This section looks for a minimum direct gap of 0.32 eV, to within 0.03 eV, among 9 crystals of four elements. The minimum direct gap of each candidate is computed separately with LDA in GPAW. The geometries were taken from an earlier relaxation with r2SCAN+rVV10. The known mean atomic mass of the candidates is as follows.

| candidate | mean atomic mass (u) |
|---|---|
| HfSn2Se3S3 (Cm) | 83.2 |
| Pb4TeSe2S (Pm) | 143.3 |
| GeSb4Te6S (P-3m1) | 113.1 |
| ScGeBi3Te7 (P3m1) | 136.5 |
| W4TeSe3S4 (Pm) | 102.3 |
| TaSn2SbO6 (Pmm2) | 63.6 |
| Sn4TeSeS2 (Pm) | 93.2 |
| Ge4TeSeS2 (Pm) | 70.2 |
| Pb4TeSeS2 (Pm) | 137.4 |

Since earlier results for crystals of four elements mostly pair a higher mean atomic mass with a smaller minimum direct gap, the candidates are chosen accordingly. The search begins with Pb4TeSeS2. Its minimum direct gap is 0.49 eV. This lies above the target. With its higher mean atomic mass of 143.3 u, Pb4TeSe2S is calculated next and gives 0.32 eV. This crystal meets the target of 0.32 eV within the tolerance, and the search stops.